GaIn5N6 (P3m1): finding the strain along [11-20] under uniaxial stress that gives a chosen density

For GaIn5N6 (P3m1), the density depends on the strain along [11-20] under uniaxial stress. Runs with PBEsol in VASP are used to find where it equals 6.823 g/cm³, within 0.004 g/cm³. The available runs are limited to -3, -2, -1 and 0 %.

A first calculation at 0 % gives 6.799 g/cm³. The value so far is too low. It is known that stretching a crystal usually lowers its density. The next setting is therefore -2 %, on the side this points to. It gives 6.854 g/cm³. The last two runs define a straight line. It meets the target at roughly -0.9 %, so the next run is at -1 %. The value is 6.825 g/cm³. This value is close enough to the target of 6.823 g/cm³. No further run is needed.

The following table gathers the runs just described. Their order is the order of execution.

| strain (%) | density (g/cm³) |
|---|---|
| 0 | 6.799 |
| -2 | 6.854 |
| -1 | 6.825 |